# Adjusting biaxial strain in the (001) plane to reach a target strain normal to the plane in NiPtGe2 (Pmn2_1)

For NiPtGe2 (Pmn2_1), the biaxial strain in the (001) plane is varied until the strain normal to the plane comes to 1.4 % within 0.1 %, with each run calculated by PET-OMat-S in UPET 0.3.1. At present, the calculations can be carried out at -1, -0.5, +0.5 and +1 % only.

A first run at -0.5 % comes out at 0.7 %.

At present the value is too low. Physics tells us that a crystal that is stretched in a plane usually gets thinner across it, so -1 % comes next. Its result is 1.4 %. This meets the target: at -1 % the value is 1.4 %, after two runs.